### Locating a crystal with a set minimum direct gap among crystals that contain cadmium

Of 11 crystals that contain cadmium, which reaches a minimum direct gap of 4.7 eV, within 0.1 eV? Calculations with HSE06@PBE in GPAW answer this, one candidate at a time. All calculations used structures relaxed earlier with r2SCAN+D3(BJ). The candidates and their known mean atomic mass are as follows.

```
candidate    structure  mean atomic mass (u)
K2CdI2F2        P4/mmm                    69
Cd3Bi2S2Cl8       C2/m                    74
ZnCdH4O4          P2/m                    25
CdSe4S          Pmn2_1                    77
MgCd2Cl6         P-31m                    51
K2CdCl2F2       P4/mmm                    43
K2CdBr2F2       P4/mmm                    55
Li2MgCdF6       P4/mmm                    26
CdGeBr6             R3                    83
Cd3Br4Cl2          P-1                    81
MgCdH4O4          C2/m                    20
```

For crystals that contain cadmium, earlier results link a higher mean atomic mass to a smaller minimum direct gap in most cases. The choice follows this rule.

For K2CdCl2F2, the first candidate, the minimum direct gap is 5.5 eV.

This is too high, so the next candidate has a higher mean atomic mass: K2CdBr2F2, with 55 u. It gives 4.7 eV.

This meets the target within the tolerance, so the search ends here with this crystal.